**Locating the strain along [100] under uniaxial stress at which AlInCu2O4 (C2/m) reaches a target mean nearest-neighbour distance**

We search for the strain along [100] under uniaxial stress at which the mean nearest-neighbour distance of AlInCu2O4 (C2/m) reaches 1.8819 Å within 0.0009 Å, using PBEsol calculations in VASP 6.6.1. The available settings are limited to -1, -0.5, 0, +0.5 and +1 %.

We start at 0 % and obtain 1.8865 Å. The current value is too high. Since stretching a crystal usually moves its atoms apart, the next run uses -1 % and gives 1.8783 Å. From a straight line through the two most recent runs, the target lies at roughly -0.56 %. At -0.5 %, the closest available setting, we find 1.8823 Å. This lies within the tolerance of the target, and the search ends here.